Among 12 crystals of space group P-3m1 that contain carbon, the search looks for a Young's modulus of 475.2 GPa, within 20.0 GPa. Each candidate is calculated in turn with MACE-MPA-0 in MACE.

The volume per atom of each candidate, known from earlier calculations:

```
candidate   volume per atom (Å³)
Zr3CN2                     12.49
NbV2C3                      9.81
Rb4AuRhC4                  26.67
Nb2CrCN2                   10.18
Rb4CuIrC4                  26.13
Hf2TaC2N                   11.68
NbV2B2C                    10.41
TiTa2SiC2                  12.71
Ta3Nb3P4C2                 14.17
TiAl2W3C2                  13.29
HfTa2SiC2                  13.60
Nb6CN2                     13.78
```

Guide for crystals of space group P-3m1 that contain carbon, from earlier results: a larger volume per atom mostly comes with a lower Young's modulus. The search starts with Rb4CuIrC4, which gives 42.9 GPa. The result falls short, so the search moves to a smaller volume per atom: NbV2C3 (9.81 Å³) yields 464.8 GPa. That matches the target of 475.2 GPa, so this is the crystal sought. The search ends after two runs.